**Tuning of the strain normal to the plane of SiO2 (P3_221) by biaxial strain in the (0001) plane**

The biaxial strain in the (0001) plane at which the strain normal to the plane of SiO2 (P3_221) reaches 0.44 % within 0.04 % is sought. It is determined by PET-OMAD-S calculations with UPET 0.3.1. Runs are restricted to -2, -1, +1 and +2 %, and no other settings can be used.

The calculation at +2 % yields -0.47 %. It is known that a crystal that is stretched in a plane usually gets thinner across it. With the current value too low, -1 % was therefore chosen next, and 0.21 % was obtained.

Linear estimation from the last two runs gives about -2.0 %. The run is made at -2 %, the closest available, with the result 0.42 %. With this, 0.44 % is matched within the tolerance after three runs, and the search is closed.

Listed below are all of the runs mentioned, in the order in which they were performed.

| strain (%) | normal strain (%) |
|---|---|
| 2 | -0.47 |
| -1 | 0.21 |
| -2 | 0.42 |